## Selecting a crystal by surface energy from films with (10-10) faces

Which of 14 films with (10-10) faces has a surface energy of 2.921 J/m², within 0.100 J/m²? The surface energy is calculated with PBEsol in Quantum ESPRESSO, one candidate at a time. From earlier calculations, the candidates have the following values of mean nearest-neighbour distance:

| candidate | crystal structure | film | mean nearest-neighbour distance (Å) |
|---|---|---|---|
| Cd3TeSe2(10-10) | P6_3mc | 7.6 Å | 2.621 |
| Ti2CrN3(10-10) | P-3m1 | 5.1 Å | 1.892 |
| PdSe(10-10) | NiAs type | 6.6 Å | 2.556 |
| Be2Fe(10-10) | P6_3/mmc | 7.2 Å | 2.138 |
| NaS(10-10) | P-62m | 17.6 Å | 2.465 |
| AlP(10-10) | wurtzite | 10.0 Å | 2.322 |
| YMgTl(10-10) | P-62m | 12.9 Å | 2.979 |
| Zr2TiN3(10-10) | P-3m1 | 5.5 Å | 2.029 |
| Nb2CN(10-10) | R-3m | 4.5 Å | 2.026 |
| KSnAs(10-10) | P6_3mc | 7.1 Å | 2.845 |
| NiRu(10-10) | R-3m | 4.5 Å | 2.436 |
| Zn2SeS(10-10) | P6_3mc | 16.8 Å | 2.318 |
| LiCdCu2(10-10) | P6_3/mmc | 11.0 Å | 2.472 |
| HfWN2(10-10) | P-3m1 | 7.6 Å | 2.126 |

Earlier results for films with (10-10) faces show that those with a larger mean nearest-neighbour distance mostly have a lower surface energy. This guides the choice among the candidates.

Starting with Nb2CN(10-10), the result is 3.048 J/m². The value is too high. With a larger mean nearest-neighbour distance of 2.029 Å, Zr2TiN3(10-10) is next and gives 2.866 J/m². This crystal meets the target of 2.921 J/m² within the tolerance and is the one that was looked for.